Search for a target ionisation energy among films that contain oxygen

Which of 11 films that contain oxygen has an ionisation energy of 8.2 eV, to within 0.2 eV? The ionisation energy is obtained candidate by candidate from r2SCAN+D3(BJ)-ATM calculations in the unnamed plane-wave code.

Values of mean nearest-neighbour distance for the candidates, obtained in earlier calculations, are collected in the table below.

| candidate | crystal structure | film | mean nearest-neighbour distance (Å) |
|---|---|---|---|
| MoO2(110) | fluorite | 8.7 Å | 2.062 |
| GeO2(110) | rutile | 6.3 Å | 1.811 |
| HfSiO4(010) | Cmmm | 13.0 Å | 1.837 |
| TaNO(010) | P2_1/c | 10.1 Å | 1.976 |
| K2O(110) | antifluorite | 11.2 Å | 2.672 |
| TiO2(101) | I4_1/amd | 14.0 Å | 1.871 |
| AlGaCu2O4(11-20) | P-3m1 | 7.4 Å | 1.837 |
| ScVO4(001) | I4_1/a | 7.9 Å | 1.784 |
| BaZrO3(100) | I4/mcm | 11.9 Å | 2.158 |
| Mg3Cd2O5(010) | Immm | 8.9 Å | 2.146 |
| SiO2(001) | P4_2/mnm | 5.4 Å | 1.664 |

Earlier results for films that contain oxygen show that those with a larger mean nearest-neighbour distance mostly have a lower ionisation energy. This trend guides the choice of candidates.

1. For the first candidate, AlGaCu2O4(11-20), the calculation gives 4.7 eV.
2. This is too low, so a crystal with a smaller mean nearest-neighbour distance is taken next: SiO2(001), whose mean nearest-neighbour distance is 1.664 Å. It gives 8.3 eV.

With its result inside the tolerance, this crystal is the one sought, and no further candidates are examined.